Finding a crystal with a given band gap among crystals that contain tin

The task is to pick, from 11 crystals that contain tin, one with a band gap of 0.469 eV, allowing 0.100 eV either way. The band gap of each candidate is calculated with r2SCAN+rVV10 in VASP, one at a time. Before these calculations, the structures had been relaxed with another method, PBE. The table below gives the known mean atomic mass of each candidate.

| candidate | structure | mean atomic mass (u) |
|---|---|---|
| ZrSn2PbO6 | P4/mmm | 63.18 |
| AuSn4 | Ccce | 134.36 |
| SnO2 | R32 | 50.24 |
| HfSi2SnO8 | P1 | 40.11 |
| HfSnPb2O6 | P4/mmm | 80.76 |
| SiGe2Sn | P3m1 | 73.01 |
| SnC | zinc blende | 65.36 |
| Ba2TiSnO6 | Pmm2 | 53.72 |
| Ge5Sn7 | P3m1 | 99.51 |
| In2Au3SnBi3 | P3m1 | 174.02 |
| ZrHfTiNi3Sn3 | Cm | 94.42 |

To choose among the candidates, we relied on a trend seen in earlier results for crystals that contain tin: a higher mean atomic mass mostly goes with a smaller band gap.

Our first choice is ZrSn2PbO6, with a calculated band gap of 1.698 eV. That is too high. The next candidate should have a higher mean atomic mass, so we choose Ge5Sn7, with 99.51 u, and obtain 0.000 eV. If the result changes linearly with the mean atomic mass through the last two points, the target lies at about 89.48 u. We therefore take ZrHfTiNi3Sn3, whose mean atomic mass of 94.42 u is the closest left, and get 0.497 eV. So this is the crystal that was sought, and the search ends at this point.